### Tuning the Grüneisen parameter of LaC2 (I4/mmm) by pressure

Problem: find the pressure at which the Grüneisen parameter of LaC2 (I4/mmm) reaches 1.370 within 0.010. The Grüneisen parameter is calculated with PBEsol in VASP. Only the settings 0, 2.5, 5, 7.5 and 10 GPa can be computed.

The first run, at 0 GPa, gives 1.436. An extreme setting was used first and gave a value above the target. The search is thus confined to the settings on the opposite side, of which 2.5 GPa is taken next. It yields 1.367. The deviation from 1.370 is within the tolerance. The search is complete after two runs. By interpolation, the setting for exactly 1.370 is about 2.39 GPa.